At which biaxial strain in the (0001) plane does the strain normal to the plane of Si5Ge6Sn (P3m1) come to −0.8 %, within 0.1 %? This is determined here with r2SCAN calculations carried out in the unnamed plane-wave code. The calculations are possible at the settings -3, -1.5, +1.5 and +3 % and at no others.

At +1.5 %, the first run gives a value of −0.4 %. So far the value is too high. Since a crystal that is stretched in a plane usually gets thinner across it, the next setting should lie on the side that corrects this, and +3 % was chosen. It gave −0.8 %. This result lies close enough to the target, so no further runs are needed.